We look for a crystal with a maximum zone-centre phonon frequency without LO shift of 268 cm⁻¹, within 20 cm⁻¹, among 11 crystals of space group Amm2. Candidates are calculated one at a time with PBE, using GPAW.

From earlier calculations, the mean nearest-neighbour distance is already known for each candidate. The values are as follows.

```
candidate   mean nearest-neighbour distance (Å)
PbTiO3                                    1.982
Ge7Sn                                     2.519
ZrTiGe2O6                                 1.938
TiTaGe2                                   2.730
Lu2Al2InAs                                2.870
SiGe                                      2.405
Ca2TiSnO6                                 2.007
Al4SbAs3                                  2.510
Al4BiP3                                   2.435
Si3Ge4Sn                                  2.457
Ga3AlAs4                                  2.490
```

In earlier results for crystals of space group Amm2, the mean nearest-neighbour distance and the maximum zone-centre phonon frequency without LO shift mostly move in opposite directions, so that a larger mean nearest-neighbour distance tends to mean a lower maximum zone-centre phonon frequency without LO shift. The candidates are picked with this in mind. The first candidate is ZrTiGe2O6, and its maximum zone-centre phonon frequency without LO shift comes out at 716 cm⁻¹. That is too high. A candidate with a larger mean nearest-neighbour distance is needed, so TiTaGe2 (2.730 Å) comes next and gives 302 cm⁻¹. A linear estimate from the last two results places the target near a mean nearest-neighbour distance of 2.795 Å. The closest remaining candidate is Lu2Al2InAs (2.870 Å), which gives 280 cm⁻¹. With this result, the search for a crystal near 268 cm⁻¹ is complete.